Calculations with MACE-MPA-0 in MACE are used to determine the biaxial strain in the (001) plane at which LiZr2InNi (Cmmm) has a volume per atom of 18.784 Å³, to within 0.010 Å³. It should be kept in mind that the calculations were restricted to -1, -0.5, 0, +0.5 and +1 %.

The first run, at 0 %, gives 18.658 Å³. The current value is too low, and the physics offers a clear guide here: stretching a crystal usually gives it more volume. Following this, the search turns to +0.5 %, where the value is 18.714 Å³.

A straight line through the last two runs reaches the target at about +1.13 %. The nearest available setting is +1 %, which gives 18.784 Å³. With the result now inside the tolerance, the search ends. It required three runs in all.